Which of 12 crystals of two elements has a maximum zone-centre phonon frequency without LO shift of 909 cm⁻¹, to within 20 cm⁻¹? Candidates are calculated one after another with CHGNet 0.3.0+D3(BJ) in the chgnet package.

Previous calculations give the following values of the volume per atom for the candidates.

| candidate | structure | volume per atom (Å³) |
|---|---|---|
| HfO2 | P4_2/nmc | 11.14 |
| TiS3 | P2_1/m | 17.71 |
| GaTe | P-6m2 | 29.69 |
| ZrSe2 | CdI2 type | 25.13 |
| HfSe2 | CdI2 type | 23.88 |
| ZnS | wurtzite | 19.55 |
| NiBr2 | R-3m | 21.94 |
| GaS | P-6m2 | 20.68 |
| Nb2O5 | P2_1/m | 12.49 |
| InS | P-6m2 | 26.13 |
| Sb2Te3 | R-3m | 31.62 |
| InSe | R3m | 29.11 |

Previous results for crystals of two elements suggest that the maximum zone-centre phonon frequency without LO shift is mostly lower when the volume per atom is larger, and the candidates are chosen accordingly. For the first candidate, GaTe, the calculation yields 189 cm⁻¹. With the value too low, Nb2O5 is chosen next for its smaller volume per atom of 12.49 Å³. The calculation returns 916 cm⁻¹. This lies within the tolerance around the target of 909 cm⁻¹, so this crystal is the one sought. The search required two runs.